Among 13 crystals that contain fluorine, one with a minimum direct gap of 6.7 eV, within 0.2 eV, was to be found. Candidates were calculated one at a time with PBE+D3(BJ) in SIESTA. Earlier calculations have already provided the formation energy of every candidate. These values are listed here:

```json
[
  {"candidate": "CaF2 (P4/mmm)", "formation energy (eV/atom)": -4.017},
  {"candidate": "NaBF4 (Cmcm)", "formation energy (eV/atom)": -3.081},
  {"candidate": "SrCaF4 (R-3m)", "formation energy (eV/atom)": -4.116},
  {"candidate": "KAgSiF6 (F-43m)", "formation energy (eV/atom)": -2.643},
  {"candidate": "KAgSnF6 (F-43m)", "formation energy (eV/atom)": -2.257},
  {"candidate": "LiLaF4 (P-6m2)", "formation energy (eV/atom)": -3.777},
  {"candidate": "LiGaF4 (R-3m)", "formation energy (eV/atom)": -2.817},
  {"candidate": "CaF2 (rutile)", "formation energy (eV/atom)": -4.191},
  {"candidate": "CaPbF4 (R-3m)", "formation energy (eV/atom)": -3.265},
  {"candidate": "BaCaF4 (R-3m)", "formation energy (eV/atom)": -4.053},
  {"candidate": "Cs2InAgF6 (Fm-3m)", "formation energy (eV/atom)": -2.549},
  {"candidate": "NaPF4 (Cmcm)", "formation energy (eV/atom)": -2.458},
  {"candidate": "BaCuTeF (P4/nmm)", "formation energy (eV/atom)": -2.016}
]
```

Earlier results for crystals that contain fluorine show that those with a higher formation energy mostly have a smaller minimum direct gap, and this was used to guide the choice of candidates.

The search was started with CaF2 (P4/mmm), which gave 5.6 eV.

Too low a result was obtained, and the next candidate, CaF2 (rutile), was picked for its lower formation energy of −4.191 eV/atom. Its result is 6.8 eV.

The target of 6.7 eV is met within the tolerance, so this crystal is the one that was sought.